The task is to find, among 15 single layers, one with an electron affinity of 4.2 eV to within 0.1 eV. Candidates are calculated one by one with HSE06 in VASP. All structures used here had first been relaxed with PBE. The band gap of each candidate is known from earlier calculations and is listed below.

<table>
<tr><th>candidate</th><th>band gap (eV)</th></tr>
<tr><td>SrCaCd2Br8</td><td>4.49</td></tr>
<tr><td>ZrHfSe4</td><td>1.22</td></tr>
<tr><td>ZrS2</td><td>2.02</td></tr>
<tr><td>Mg2SnBr6</td><td>3.79</td></tr>
<tr><td>Hf2SnSeS5</td><td>1.61</td></tr>
<tr><td>ZrSn3S8</td><td>1.63</td></tr>
<tr><td>GdYBr6</td><td>5.38</td></tr>
<tr><td>Zr2PtSnS8</td><td>1.74</td></tr>
<tr><td>ScCl3</td><td>5.51</td></tr>
<tr><td>PtSnSe3S</td><td>1.55</td></tr>
<tr><td>ZrHfSeS3</td><td>1.66</td></tr>
<tr><td>Zr2SeS3</td><td>1.58</td></tr>
<tr><td>WO2</td><td>1.97</td></tr>
<tr><td>LiAlI4</td><td>2.55</td></tr>
<tr><td>La2Se2O</td><td>0.98</td></tr>
</table>

Within single layers, earlier work shows that a smaller electron affinity is mostly found together with a larger band gap, and candidates are chosen accordingly. The search begins with Zr2SeS3, which gives 5.0 eV. With the result above the target, LiAlI4 follows, having a band gap of 2.55 eV, which is larger. Its result is 4.1 eV. That result is within the tolerance, and this crystal is therefore the one sought.